This section searches 11 crystals that contain selenium for a crystal with a Fermi velocity of 3.76 ×10⁵ m/s, to within 0.20 ×10⁵ m/s. Each candidate in turn is calculated in the unnamed code with r2SCAN. The structures used here are those obtained from a preceding relaxation with PBEsol.

Already available for all candidates is the mean atomic mass, listed in the following table.

```
candidate  structure  mean atomic mass (u)
FeCuSe2         R-3m                  69.3
YbTlSeS          R3m                 122.1
PdSe       NiAs type                  92.7
PtTeSe          P3m1                 133.9
NaTiSe2         R-3m                  57.2
Nb2SeC          Imm2                  69.2
SnTeSe          P3m1                 108.4
RbSe2         I4/mmm                  81.1
CrNiSe2        P-3m1                  67.2
LiVSe2          R-3m                  54.0
LaSe       rock salt                 108.9
```

Previous results for crystals that contain selenium indicate that a higher mean atomic mass mostly comes with a higher Fermi velocity. Candidates are chosen with this in mind.

We begin with LaSe, which gives 7.26 ×10⁵ m/s. Since the value exceeds the target, the search moves to NaTiSe2, whose mean atomic mass of 57.2 u is lower. Its result is 2.40 ×10⁵ m/s. Fitting a straight line to the last two results gives about 71.7 u as the mean atomic mass for the target. With 69.3 u, FeCuSe2 is the nearest candidate left, and it comes out at 4.38 ×10⁵ m/s. According to a straight line through the two most recent results, the target corresponds to a mean atomic mass of about 65.5 u. Of the crystals not yet calculated, CrNiSe2, with 67.2 u, lies nearest, and it gives 3.60 ×10⁵ m/s. Here the target of 3.76 ×10⁵ m/s is met, and the crystal in question has been found after four runs.